## Selection of crystals that contain indium by longitudinal speed of sound

The aim is to identify, among 15 crystals that contain indium, a crystal with a longitudinal speed of sound within 0.09 km/s of 4.39 km/s. The longitudinal speed of sound is obtained with GFN1-xTB in tblite 0.8.0 for a single candidate at a time. Listed below is the mean nearest-neighbour distance of each candidate, as found in earlier calculations.

```
candidate           mean nearest-neighbour distance (Å)
Ga3In2P5 (C2)                                    2.4453
In3AsP2 (Pmn2_1)                                 2.5867
Al4Ga3InAs2P6 (Cm)                               2.4038
InB3N4 (P-43m)                                   1.7201
Ga4In2As3P3 (Cm)                                 2.4516
In5AsP4 (Imm2)                                   2.5856
Al3GaIn6P10 (C2)                                 2.4893
In7As3P4 (R3m)                                   2.5883
Ga4InAs5 (I-4)                                   2.4863
In4BiAsP2 (R3m)                                  2.6503
Al4GaInAs6 (C222)                                2.4241
AlIn5P6 (P-4m2)                                  2.5334
Al5InP6 (Pmm2)                                   2.4146
In5AsP4 (I-4)                                    2.5879
AlGaIn2P4 (P-4m2)                                2.4466
```

The choice follows a trend seen in earlier results for crystals that contain indium, in which a larger mean nearest-neighbour distance mostly goes with a lower longitudinal speed of sound. The first calculation concerns Ga4In2As3P3, and the result is 4.74 km/s. Since the value is too high, Al3GaIn6P10 is calculated next, its mean nearest-neighbour distance (2.4893 Å) being larger. The result is 5.29 km/s. For Al3GaIn6P10, the value departs from the target rather than approaching it, which shows that the mean nearest-neighbour distance is not all that matters. The search goes on. Being too high, this result points to a crystal with a larger mean nearest-neighbour distance. The choice falls on In4BiAsP2 (2.6503 Å), which yields 3.67 km/s. According to a linear estimate, a mean nearest-neighbour distance of approximately 2.5787 Å should meet the target. The nearest of the remaining crystals is In5AsP4 (Imm2), whose mean nearest-neighbour distance is 2.5856 Å, and the calculation gives 4.46 km/s. This crystal is the one sought, and the search concludes after four runs.